Finding a crystal with a set maximum atomic spin moment among films that contain oxygen

One of 12 films that contain oxygen is wanted whose maximum atomic spin moment is 1.99 μB within 0.10 μB. The maximum atomic spin moment comes from r2SCAN runs in the unnamed plane-wave code, one crystal per run.

The candidates and their densities of states near the Fermi level, as obtained in earlier calculations:

| candidate | crystal structure | film | DOS within 0.2 eV of the Fermi level (states/eV per atom) |
|---|---|---|---|
| VO2(110) | – | 13 Å, O at the surface | 0.267 |
| Nb2Cu3O8(010) | P-1 | 9.6 Å | 0.351 |
| Cr2Ag3AuO4(10-10) | – | 10 Å, Au at the surface | 0.242 |
| CrAg2O2(10-10) | P-3m1 | 7.6 Å | 0.309 |
| NaCr2Ag3O4(10-10) | – | 10 Å, Na at the surface | 0.284 |
| TiRuO4(010) | Cmmm | 13.2 Å | 0.325 |
| HfVO4(010) | Cmmm | 9.9 Å | 0.212 |
| Sr2FeCuSO3(100) | P4/nmm | 3.8 Å | 0.240 |
| V4SeO7(110) | – | 13 Å, Se at the surface | 0.341 |
| Sr2Fe2Se2OF2(100) | I4/mmm | 6.0 Å | 0.103 |
| MnZn2CdO4(110) | – | 9 Å, Mn at the surface | 0.051 |
| La2CoCuO6(11-20) | R-3 | 5.5 Å | 0.163 |

The density of states near the Fermi level serves as a guide here, since earlier results for films that contain oxygen show that a higher density of states near the Fermi level mostly comes with a smaller maximum atomic spin moment.

1. HfVO4(010) comes first and gives 1.01 μB.
2. The result is below the target. We move to a lower density of states near the Fermi level and take La2CoCuO6(11-20) (0.163 states/eV per atom), which gives 2.04 μB.

That is the crystal sought. Search complete after two runs.